The electron affinity is to be calculated, candidate by candidate, for 13 films with (110) faces until one matches 0.97 eV within 0.10 eV. All runs use PBE in GPAW. Prior relaxation of the structures used PBEsol.

Earlier calculations give the band gap of each candidate:

| candidate | crystal structure | film | band gap (eV) |
|---|---|---|---|
| HfSnS4(110) | Imma | 7.7 Å | 0.9 |
| LiF(110) | rock salt | 15.6 Å | 6.1 |
| SnO2(110) | I4_1/amd | 4.3 Å | 1.4 |
| Na2PS3(110) | C2/m | 16.7 Å | 2.8 |
| KBiS2(110) | P4/mmm | 17.8 Å | 0.2 |
| InAs(110) | zinc blende | 6.5 Å | 0.4 |
| NaAgCl2(110) | P4/mmm | 11.0 Å | 1.5 |
| LiAgTe(110) | half-Heusler | 6.9 Å | 0.8 |
| CdSnAs2(110) | I-42d | 4.3 Å | 1.1 |
| GaCuSe2(110) | I-42d | 17.7 Å | 0.8 |
| BeSnP2(110) | I-42d | 3.8 Å | 1.1 |
| HfTiO4(110) | Pmc2_1 | 3.6 Å | 3.7 |
| MgCdSe2(110) | I-42d | 12.7 Å | 1.9 |

The choice of the next candidate follows a trend seen in earlier results for films with (110) faces: a larger band gap mostly accompanies a smaller electron affinity.

For HfSnS4(110), the first candidate, the electron affinity comes out as 5.21 eV. The value is too high. Next comes LiF(110), with a larger band gap of 6.1 eV, giving 1.04 eV. The search concludes with this crystal, which matches the target.